Candidates from crystals of space group R3m with a required transverse speed of sound

Which of 12 crystals of space group R3m has a transverse speed of sound of 1.90 km/s, within 0.07 km/s? To find out, we calculate the transverse speed of sound of one candidate after another with PET-OMat-S in UPET 0.3.1.

The following table lists the candidates together with their known mean atomic mass.

| candidate | mean atomic mass (u) |
|---|---|
| MnZnSeS | 58 |
| Hf2TiNb2N5 | 66 |
| CaSiGe | 47 |
| ZrCrSiC | 46 |
| FeCo2Pd2 | 77 |
| In5Sb4As | 114 |
| AlGa4Sb3P2 | 73 |
| Mn2NiAuSb2 | 102 |
| Al5As3P2 | 42 |
| MgPbTeSe | 110 |
| NbSiC2 | 36 |
| KCrSeS | 51 |

Earlier results for crystals of space group R3m show that those with a higher mean atomic mass mostly have a lower transverse speed of sound. This guides the choice of the next candidate. For MnZnSeS, the first crystal calculated, the result is 2.13 km/s. Since the value is too high, the next candidate is AlGa4Sb3P2, with a higher mean atomic mass of 73 u. Its result is 2.61 km/s. The step to AlGa4Sb3P2 increased the distance to the target. Clearly the mean atomic mass does not account for everything, so we continue. Since the value is too high, the next candidate is Mn2NiAuSb2, with a higher mean atomic mass of 102 u. Its result is 1.83 km/s. Mn2NiAuSb2 meets the target with 1.83 km/s.